**Searching among crystals that contain fluorine for a prescribed refractive index**

We search 11 crystals that contain fluorine for one with a refractive index of 1.65 to within 0.02, computing each candidate in turn with PBEsol in Quantum ESPRESSO 7.5.

Below, each candidate is given with its minimum direct gap from prior calculations.

| candidate | minimum direct gap (eV) |
|---|---|
| Cs2ClF (P4/mbm) | 4.786 |
| SnF2 (P2_12_12_1) | 3.702 |
| Rb2SiF6 (Fm-3m) | 7.247 |
| PbBrF (P4/nmm) | 2.461 |
| CsF (rock salt) | 5.638 |
| AlF3 (ReO3 type) | 8.341 |
| SrIF (P4/nmm) | 4.331 |
| RbZnF3 (cubic perovskite) | 5.163 |
| KHF2 (I4/mcm) | 7.152 |
| CsAsF6 (R-3) | 5.099 |
| PbF2 (P4_12_12) | 4.250 |

Guided by earlier results for crystals that contain fluorine, in which the refractive index is mostly lower where the minimum direct gap is larger, the search proceeds accordingly. For KHF2, the first candidate, the refractive index comes out as 1.39. The value is too low. Next comes CsF, with a smaller minimum direct gap of 5.638 eV, giving 1.56. Drawing a straight line through the last two results suggests a minimum direct gap near 4.836 eV. The nearest remaining candidate is Cs2ClF (4.786 eV), giving 1.64. This crystal meets the target of 1.65 within the tolerance, so the search stops here.